Target electron affinity among films that contain sulfur

Goal: an electron affinity of 3.045 eV, within 0.060 eV, among 8 films that contain sulfur. One candidate per run, calculated with HSE06 in VASP 6.6.1. Geometries were relaxed with PBE in a preceding step.

Each candidate's band gap, as obtained in earlier calculations, is given here.

| candidate | crystal structure | film | band gap (eV) |
|---|---|---|---|
| Zn2SeS(11-20) | P3m1 | 5.9 Å | 3.5 |
| Cd3TeSeS(010) | Cm | 8.8 Å | 2.3 |
| Ge3TeSeS(010) | Cm | 6.0 Å | 1.3 |
| Cd2SeS(11-20) | P3m1 | 6.4 Å | 2.8 |
| Ge2TeS(010) | Cm | 12.1 Å | 1.4 |
| BaZrS3(100) | Pnma | 10.8 Å | 1.8 |
| Mg2SeS(11-20) | P3m1 | 6.2 Å | 3.8 |
| In2S3(0001) | R-3c | 11.9 Å | 1.7 |

For films that contain sulfur, the electron affinity is mostly smaller where the band gap is larger, according to earlier results. The next candidate is chosen on this basis.

The first candidate is BaZrS3(100), with an electron affinity of 4.512 eV. Too high. A candidate with a larger band gap is next, Zn2SeS(11-20) (3.5 eV), which gives 3.193 eV. A straight line through the last two results puts the target at a band gap of about 3.7 eV. Of the remaining candidates, Mg2SeS(11-20) comes nearest (3.8 eV) and gives 2.893 eV. The search ended without a match. Based on the results so far and the search rule, the wanted crystal should have a band gap between 3.5 eV and 3.8 eV, but no untried candidate falls in that range. The closest result was that of Zn2SeS(11-20), at 3.193 eV.